### Finding the biaxial strain in the (0001) plane that gives Al2CuAg (P-6m2) the density we want

Our goal here is a density of 6.34 g/cm³ for Al2CuAg (P-6m2), within 0.01 g/cm³. We vary the biaxial strain in the (0001) plane and calculate each setting with r2SCAN in the unnamed code. Here the calculations cover -1.5, -1, -0.5 and 0 % and no other settings.

We start at 0 % and get 6.30 g/cm³. Right now we are too low. Here the physics helps: stretching a crystal usually lowers its density. That points us to -1 %, which gives 6.39 g/cm³. A straight line through our last two results says about -0.44 %. We pick -0.5 %, the setting nearest to it, and get 6.34 g/cm³. That is within the tolerance, so we stop here after three runs.